For LiNbO3 (R-3), we want an in-plane stress of 3.410 GPa (within 0.700 GPa) and ask which biaxial strain in the (0001) plane gives it. Calculations with PBE in VASP 6.6.1 were used to find out. The calculations could be done at -2.4, -1.2, +1.2 and +2.4 % only.

At +2.4 %, the result is 6.308 GPa. So far the value is too high. We know that more stretching needs more tensile stress, so the next step was +1.2 %, which gave 3.308 GPa. This is close enough to 3.410 GPa, and we are done after two runs.